### Searching crystals of space group Pmmm for a chosen formation energy

Calculations with WC in SIESTA are used to find which of 13 crystals of space group Pmmm has a formation energy of -0.4229 eV/atom. Candidates are taken one by one, and a deviation of up to 0.1000 eV/atom is accepted.

The mean atomic mass is already known for every candidate:

```
candidate    mean atomic mass (u)
TiTaSiGe                     82.4
W3MoO12                      52.5
FeNi3                        58.0
BaSrTiSnO6                   48.8
ZrTi2NbSi4                   49.0
Na3InSe2                     57.0
Na6TeC                       34.7
NiCuRu2                      81.1
SiGeSn2O8                    38.8
Ti3TaSi2Ge2                  65.7
FeCo3                        58.2
NbWO5                        51.0
LiTa2Au                     141.5
```

Previous results for crystals of space group Pmmm suggest a link: a higher mean atomic mass mostly comes with a higher formation energy. The choice of candidates follows this.

SiGeSn2O8 is calculated first. The result is -1.7050 eV/atom. The result is below the target. A crystal with a higher mean atomic mass is next, Ti3TaSi2Ge2 at 65.7 u, and it gives -0.4593 eV/atom. This crystal is the one that was looked for, and the search ends after two runs.